## Selecting a candidate by formation energy from crystals of three elements

Using VASP with PBE+U, 12 crystals of three elements are screened one at a time for a formation energy of -1.78 eV/atom, within 0.08 eV/atom. Below are the candidates with their volume per atom, obtained in earlier calculations.

```
candidate  structure  volume per atom (Å³)
Mn3CdO6         Cmmm                 11.41
Mn3Sn2O9          Cc                 13.74
Ca4Mn6O13       Fmm2                 14.69
MnSe2O5         C2/c                 15.22
CoPb2F6         Cmce                 16.44
Gd2Ag3Ru    P6_3/mmc                 20.85
Sr4V2O9       P6_3/m                 14.97
Cr2O3F          Amm2                 10.60
GdGaSb2       P6/mmm                 26.32
V2PdO6            R3                 12.78
KV4O8             Cm                 11.83
GdPt2Sn2      P4/nmm                 22.50
```

As earlier results for crystals of three elements show, a larger volume per atom usually means a higher formation energy. Candidates are chosen with this in mind.

First up is MnSe2O5, at -1.49 eV/atom.

The value is above target. A smaller volume per atom should help, so Mn3Sn2O9 (volume per atom 13.74 Å³) was run next and gives -1.68 eV/atom.

On a linear estimate, the target corresponds to a volume per atom of about 12.96 Å³. Running V2PdO6, the closest remaining candidate at 12.78 Å³, gives -1.74 eV/atom.

The crystal meets the requirement, so no further candidates are checked. Total: three runs.